The task is to find which of 11 crystals of space group P3m1 that contain oxygen comes to a band gap of 4.0 eV, allowing 0.1 eV. The candidates are calculated with PW91 in VASP 6.6.1, one at a time. From previous calculations, the formation energy is known for all of the candidates. These values are collected in the table.

| candidate | formation energy (eV/atom) |
|---|---|
| BaGeCO | -0.61 |
| ZrHfSiO6 | -2.86 |
| BaSnCO | -0.68 |
| LaScO3 | -3.44 |
| ZrHfVO6 | -3.02 |
| ZrHfTiO6 | -3.29 |
| ZrHfSnO6 | -2.86 |
| LaAlO3 | -2.87 |
| LaYO3 | -3.56 |
| Ba3SrTaNbO9 | -3.06 |
| HfMoCO | -1.03 |

Among crystals of space group P3m1 that contain oxygen, the band gap has mostly been found to decrease as the formation energy becomes higher in earlier results, so this helped decide which candidate to try next. The search starts with LaScO3, which gives 3.5 eV. The value is too low. The next choice is therefore LaYO3, which has a lower formation energy of -3.56 eV/atom, and its result is 4.0 eV. This matches the target of 4.0 eV within the tolerance, so the search among the crystals ends here.